Suppose we want a crystal with a volume per atom of 9.272 Å³, give or take 0.500 Å³, among 9 crystals of two elements. We calculate the volume per atom of the candidates one by one with r2SCAN+D3(BJ), using the unnamed plane-wave code.

The mean atomic mass is already known for every candidate and is listed in the table below.

| candidate | mean atomic mass (u) |
|---|---|
| WSe2 (P6_3/mmc) | 113.93 |
| PdSe2 (Fd-3m) | 88.12 |
| InN (R3m) | 64.41 |
| SiC (C2/m) | 20.05 |
| V2Se (P4/nmm) | 60.29 |
| Al5W (R32) | 53.12 |
| NbC2 (P6/mmm) | 38.98 |
| Hf3Te2 (I4/mmm) | 158.13 |
| NbB2 (P6/mmm) | 38.18 |

A useful guide here comes from earlier results for crystals of two elements. In these, a higher mean atomic mass is mostly found together with a larger volume per atom, and we chose candidates accordingly. Our first choice is Al5W, with a calculated volume per atom of 14.884 Å³. This is too high, so we next take a crystal with a lower mean atomic mass: NbB2, whose mean atomic mass is 38.18 u. It gives 9.115 Å³. This crystal is therefore the one we set out to find, with 9.272 Å³ as the target, and no further candidates needed checking.